# Pressure required for a given lattice parameter c of KLiTa2O6 (R3)

The question is which pressure brings the lattice parameter c of KLiTa2O6 (R3) to 13.940 Å, within 0.020 Å. It is answered by revPBE calculations carried out with SIESTA. Runs are available at 0, 1.5, 3 and 6 GPa and at no intermediate or further settings.

At 0 GPa, the first calculation gives 14.136 Å. So far the result is too high. From physics, pressure usually shortens the lattice parameters. Accordingly, 3 GPa was run next, and it gave 13.988 Å. The change was in the right direction but too small. Going further, to 6 GPa, gives 13.880 Å. No available setting meets the target. The neighbouring settings 3 GPa and 6 GPa give results on either side of 13.940 Å, both outside the tolerance. 3 GPa comes closest with 13.988 Å, and linear interpolation places the target at about 4.3 GPa.

The table below lists all runs described above in the order in which they were carried out.

| pressure (GPa) | c (Å) |
|---|---|
| 0 | 14.136 |
| 3 | 13.988 |
| 6 | 13.880 |